Calculations with PBEsol in SIESTA were used to find which of 9 films with (110) faces that contain gold has a work function of 3.1 eV, within 0.1 eV. We calculated one candidate at a time. The table below lists the mean nearest-neighbour distance of each candidate, taken from earlier calculations.

```
candidate          crystal structure                    film  mean nearest-neighbour distance (Å)
La2ZnAu3(110)                      –  8 Å, Zn at the surface                                2.794
AgAu2Sn(110)                    Cmcm                  10.2 Å                                2.857
LuAu(110)                  CsCl type                  14.8 Å                                2.936
Mn2CoAu(110)                  P4/mmm                   6.3 Å                                2.510
Ni2AuSn(110)                       –  9 Å, Sn at the surface                                2.606
La2Au3Pd(110)                      –  8 Å, Pd at the surface                                2.764
Ni4Au2SnBi(110)                    –  9 Å, Bi at the surface                                2.586
Ni2AuPt(110)                       –  8 Å, Au at the surface                                2.547
Al4In2Cu3Au9(110)                  –  8 Å, Al at the surface                                2.725
```

For films with (110) faces that contain gold, earlier results indicate that the work function is mostly smaller where the mean nearest-neighbour distance is larger. The choice of candidates follows this trend. We started with Ni4Au2SnBi(110), which gave 4.4 eV. Since the value was above the target, we chose a crystal with a larger mean nearest-neighbour distance. The choice was La2ZnAu3(110), at 2.794 Å, which gave 2.6 eV. Drawing a straight line through the last two results gives a mean nearest-neighbour distance of about 2.736 Å for the target. We chose Al4In2Cu3Au9(110), at 2.725 Å, and obtained 4.7 eV. From the last two results, a linear estimate puts the target at a mean nearest-neighbour distance of roughly 2.778 Å. Among those left, La2Au3Pd(110) is nearest with 2.764 Å. It yielded 3.1 eV. It is therefore the crystal that was looked for. The search required four runs.